**Formation energy of crystals that contain tantalum and selection of a candidate**

A crystal with a formation energy of 0.1966 eV/atom, within a tolerance of 0.0400 eV/atom, is sought among 13 crystals that contain tantalum. Calculations are performed one crystal at a time, with PBEsol in VASP 6.6.1.

The following values of mean nearest-neighbour distance were taken from earlier calculations on the candidates.

```
candidate   structure  mean nearest-neighbour distance (Å)
Ta3CN2             Cm                                 2.08
ZrTi2TaSi4         Pm                                 2.50
TaNb2N3        I4/mmm                                 2.16
Hf3TaC4         Pm-3m                                 2.28
Ta3Ge5         P4/mmm                                 2.79
TaSbO          P2_1/c                                 2.29
Ta7Cu6           R-3m                                 2.57
TaNb2Co8Mo        R3m                                 2.43
Ta2PtRu        I4/mmm                                 2.79
Ta4WC5           R-3m                                 2.21
TaAgAs2          R-3m                                 2.69
Ta3Ru2W        P4/mmm                                 2.72
Ti2TaNbSi8       C222                                 2.53
```

In earlier results for crystals that contain tantalum, the mean nearest-neighbour distance and the formation energy mostly rise together: a larger mean nearest-neighbour distance goes with a higher formation energy. This trend is used in selecting the next candidate.

ZrTi2TaSi4 was calculated first and yielded −0.7952 eV/atom.

Being below the target, the result points to a larger mean nearest-neighbour distance. For Ta3Ge5 (mean nearest-neighbour distance 2.79 Å), the calculation gave 0.1703 eV/atom.

The result lies within the tolerance, and the crystal is taken as the one that was looked for.